The biaxial strain in the (001) plane giving ZnSe (zinc blende) a strain normal to the plane of -1.01 % (within 0.20 %) is sought. Each run uses PBEsol in VASP 6.6.1. Runs are available only at -1.5, -0.75, +0.75 and +1.5 %.

First run at -1.5 % gives 1.79 %. Because a crystal that is stretched in a plane usually gets thinner across it, a value that is too high calls for a step toward +0.75 %. Run at +0.75 %: -0.90 %. The result is close enough to -1.01 %. Search ends.